For InP (wurtzite), the band gap should come to 0.45 eV, within 0.01 eV. Calculations with PBE in VASP 6.6.1 determine the shear strain between [11-20] and [1-100] needed. Calculations are available only at the following settings: 0, +2.25, +4.5 and +6.75 %.

A first calculation at 0 % yields 0.50 eV. Starting at an extreme setting gave a value above the target. The remaining candidates therefore all lie on one side, and +4.5 % is tried next. The result is 0.37 eV. The last two runs, joined by a straight line, point to about +1.7 %. The run at +2.25 %, the nearest setting, gives 0.44 eV. The search is complete, since the result now meets the target of 0.45 eV within the tolerance. It used three runs.